# Searching for a wanted band gap across crystals that contain zinc

Among 11 crystals that contain zinc, we look for one whose band gap comes to 1.474 eV, allowing 0.100 eV either way. We calculate the band gap with revTPSS in VASP, one crystal at a time. The atomic positions and cell shapes come from an earlier relaxation with r2SCAN. For each candidate, the mean atomic mass is already available. The table below lists it.

| candidate | structure | mean atomic mass (u) |
|---|---|---|
| ZnCdW2Se8 | P2 | 98.1 |
| ZnCuS4 | P2_1/c | 42.9 |
| Mg2ZnCd3O6 | P2/m | 45.6 |
| MgZnSiGeO6 | Cc | 28.6 |
| Ba2ZnCuO4 | P4/mmm | 58.4 |
| Zn2SiSnN4 | Pc | 41.7 |
| Ba3Nb2ZnO9 | P-3m1 | 53.8 |
| ZnS | zinc blende | 48.7 |
| ZnCd5O6 | P2/m | 60.3 |
| MgZn2 | P6_3/mmc | 51.7 |
| ZnCuSn4O10 | Amm2 | 47.7 |

Earlier calculations on crystals that contain zinc show a trend that guides our choice: crystals of this kind with a higher mean atomic mass mostly have a smaller band gap.

The first candidate is ZnCuS4. Its band gap comes out as 0.000 eV.

Since the value is too low, a crystal with a lower mean atomic mass is chosen next. This is MgZnSiGeO6, with 28.6 u, and it gives 3.314 eV.

A linear estimate from the last two results suggests a mean atomic mass of about 36.5 u. Among the crystals still left, Zn2SiSnN4 is nearest, at 41.7 u. Its result is 1.465 eV.

This lies close enough to 1.474 eV, so the search ends with this crystal after three runs.